### Worked exercise: searching crystals of space group I4/mcm for a given density

We look for a crystal with a density of 5.6 g/cm³, give or take 0.2 g/cm³, among 11 crystals of space group I4/mcm. The calculations use MACE-MPA-0 in MACE and are done for one candidate at a time.

The table below lists the candidates with their mean atomic mass, which is already known.

| candidate | mean atomic mass (u) |
|---|---|
| SrTiO3 | 37 |
| Ca5Si3 | 36 |
| In2Cu | 98 |
| VSb2 | 98 |
| SrBiNO2 | 69 |
| NaGaSe2 | 63 |
| CaTiO3 | 27 |
| Ba3SiO5 | 58 |
| LuInO3 | 68 |
| MgTiO3 | 24 |
| NaScTe2 | 81 |

For crystals of space group I4/mcm, earlier results suggest that the density tends to be higher when the mean atomic mass is higher. We let this guide the search.

1. The first candidate is VSb2, and its density comes out as 8.0 g/cm³.
2. Too high. We therefore choose LuInO3, whose mean atomic mass is lower (68 u), and find 8.4 g/cm³.
3. Here the guide fails, since LuInO3 moved away from the target. The mean atomic mass is only part of the story, so we keep searching. We are above the target, so we move to Ca5Si3, with a lower mean atomic mass of 36 u. Its result is 2.2 g/cm³.
4. Drawing a straight line through the last two points, we expect the target near a mean atomic mass of 54 u. The closest remaining candidate is Ba3SiO5, at 58 u, which yields 5.5 g/cm³.

Since this crystal meets the target, the search is finished after four runs.